Locating the strain along [001] under uniaxial stress that yields the required volume per atom in InH2F (P4/mmm)

This entry records a search for the strain along [001] under uniaxial stress that brings the volume per atom of InH2F (P4/mmm) to 15.355 Å³, with a tolerance of 0.020 Å³. Each run uses PET-OMat-S in UPET. Runs can be carried out at -1.5, -0.75, 0, +0.75 and +1.5 %, and nowhere in between.

Starting at 0 %, the result is 15.568 Å³. At this stage the result is too high. It is known that stretching a crystal usually gives it more volume, so the search moved to −1.5 %, which gave 15.366 Å³. The result is within the tolerance, and no further runs are needed.